The minimum direct gap of AlAs (zinc blende) should come to 2.38 eV, within 0.01 eV. The question is which strain along [111] under uniaxial stress achieves this, and G0W0@PBE calculations in ABINIT 10.8.3 settle it. These calculations start from structures relaxed with PBE. The calculations could be run only at -3, -2, -1 and 0 %.

A first run at 0 % returns 2.47 eV.

Starting at one end of the range gave a value above the target. The search can now only go in one direction. It continues with -1 %. The result there is 2.45 eV.

The last step went the right way, but not far enough. The next run goes further, to -2 %, and gives 2.42 eV.

By a linear estimate, the target lies near -3.3 %. The next run uses the closest setting, -3 %. It returns 2.38 eV.

This meets the target closely enough, and the search ends.